**Matching a set net spin moment per atom among crystals that contain ruthenium**

Among 12 crystals that contain ruthenium, one with a net spin moment per atom of 0.8 μB, within 0.1 μB, is sought. Each candidate gets its own TPSS calculation in VASP 6.6.1. Geometries come from an earlier relaxation with PBE. The candidates, with density of states near the Fermi level as known from earlier calculations:

| candidate | DOS within 0.2 eV of the Fermi level (states/eV per atom) |
|---|---|
| Co2RuSi (Heusler) | 0.83 |
| SmRuSi (P4/nmm) | 2.16 |
| BaSrRu2O6 (Imm2) | 0.30 |
| SrRuO3 (cubic perovskite) | 0.32 |
| CoRu (Cmmm) | 1.42 |
| Sr2HfRuO6 (P4/mmm) | 0.23 |
| Co2RhRu (Cm) | 1.27 |
| La2AlRuO6 (P4/mmm) | 0.22 |
| CoRu (P2/m) | 1.45 |
| Sr2NbRuO6 (I4/m) | 0.32 |
| NbRuPb2O6 (P4/mmm) | 0.25 |
| CoNi2RuSi4 (Pm) | 0.38 |

Guide for the choice: in earlier results for crystals that contain ruthenium, density of states near the Fermi level and net spin moment per atom mostly rise together, a higher density of states near the Fermi level with a larger net spin moment per atom.

1. Starting with NbRuPb2O6: 0.1 μB.
2. To raise the result, the next crystal has a higher density of states near the Fermi level: Co2RhRu, at 1.27 states/eV per atom. Its calculation gives 0.8 μB.

That matches the target of 0.8 μB within the tolerance. Search done after two runs.